**Which pressure gives GeTe (R3m) the wanted band gap**

Runs with WC in FLEUR were used to locate the pressure at which the band gap of GeTe (R3m) equals 0.188 eV to within 0.010 eV. The crystal structures were relaxed with r2SCAN beforehand, and these calculations use those geometries. The set of possible settings is fixed: 0, 1.5, 3, 4.5 and 6 GPa.

Starting at 1.5 GPa, the result is 0.437 eV. That is too high, and one run does not show which way to go, so the second run is at 3 GPa. It gives 0.364 eV. The straight line through the two most recent points crosses the target at about 6.6 GPa. Running at 6 GPa, the nearest option, gives 0.192 eV. That meets the target within the tolerance, and the search ends there.